## Reaching a set volume per atom in Cs2Se (P6_3/mmc) by adjusting the pressure

This section searches for the pressure at which Cs2Se (P6_3/mmc) has a volume per atom of 39.7 Å³, within 0.2 Å³. The runs use r2SCAN in VASP. Results are available for 0, 0.5, 1 and 2 GPa, and nowhere in between.

The search opens with a run at 0 GPa, which gives 42.0 Å³. It is known that pressure lowers the volume per atom. With the current value too high, the next setting is 0.5 GPa, and it gives 40.7 Å³. Following a straight line through the last two points, the target should be reached near 0.88 GPa. At 1 GPa, the closest available setting, the result is 39.7 Å³. This is within the tolerance, so the search ends here.

All runs from the description above are collected here in the order of execution.

```
pressure (GPa)  volume per atom (Å³)
0                               42.0
0.5                             40.7
1                               39.7
```